### Selecting one of the crystals of space group Cm that contain phosphorus by its formation energy

The formation energy is to be calculated with PBE+D3(BJ) in GPAW, one crystal at a time, until one of 9 crystals of space group Cm that contain phosphorus is found with a value of -0.1290 eV/atom, within 0.0300 eV/atom.

Before the search starts, the volume per atom of the candidates is already available from earlier calculations. The values are collected here.

\begin{tabular}{lr}
\hline
candidate & volume per atom (Å³) \\
\hline
AsPN2F4 & 13.98 \\
AsPN2Cl4 & 23.83 \\
AlB5PN5 & 11.81 \\
SiGe2P3 & 19.53 \\
Ta2AsPS6 & 19.79 \\
Al2Ga3As4P & 22.50 \\
V2AsPS6 & 19.34 \\
Nb2AsPS6 & 19.59 \\
Bi2Sb2P3I3 & 30.38 \\
\hline
\end{tabular}

Among crystals of space group Cm that contain phosphorus, a larger volume per atom has mostly gone together with a higher formation energy in earlier results. The search uses this as a guide. Candidate 1 is Bi2Sb2P3I3, giving 0.0286 eV/atom. Since the value is too high, the next crystal should have a smaller volume per atom. The choice is Al2Ga3As4P, at 22.50 Å³, and it yields -0.3650 eV/atom. Since the value is too low, the next crystal should have a larger volume per atom. The choice is AsPN2Cl4, at 23.83 Å³, and it yields -0.3475 eV/atom. The search is concluded at this step. Given the rule that guided it and the values obtained, the volume per atom sought lies between 23.83 Å³ and 30.38 Å³. Among the candidates that have not been tried, there is none in this range. For comparison, the closest result was that of Bi2Sb2P3I3, at 0.0286 eV/atom, after three runs in total.